### Matching an ionisation energy specification within films with (110) faces

Question: which of 8 films with (110) faces has an ionisation energy of 6.127 eV, within 0.080 eV? The ionisation energy is calculated for one candidate at a time with HSE06@PBE in GPAW 26.7.0. Relaxation of the crystal structures had been carried out with PBE beforehand. For each candidate, the band gap is already known from earlier calculations:

| candidate | crystal structure | film | band gap (eV) |
|---|---|---|---|
| CaSeO3(110) | Pnma | 7.8 Å | 5.573 |
| LiPN2(110) | I-42d | 6.4 Å | 4.468 |
| Mg2ZnCdO4(110) | P4mm | 6.6 Å | 2.521 |
| ZnSe2(110) | Pa-3 | 9.0 Å | 1.725 |
| Pb2TeS(110) | P4/mmm | 6.3 Å | 1.306 |
| CaO(110) | rock salt | 6.8 Å | 3.660 |
| GeO2(110) | rutile | 6.3 Å | 3.356 |
| MgZnTe2(110) | Pmc2_1 | 3.9 Å | 3.219 |

As earlier results for films with (110) faces show, a larger band gap usually means a higher ionisation energy. Candidates are chosen with this in mind. A first calculation for ZnSe2(110) returns 5.799 eV. Next, Mg2ZnCdO4(110), picked for its larger band gap of 2.521 eV because the last value was too low. It returns 6.117 eV. Since this crystal fits, the search stops after two runs.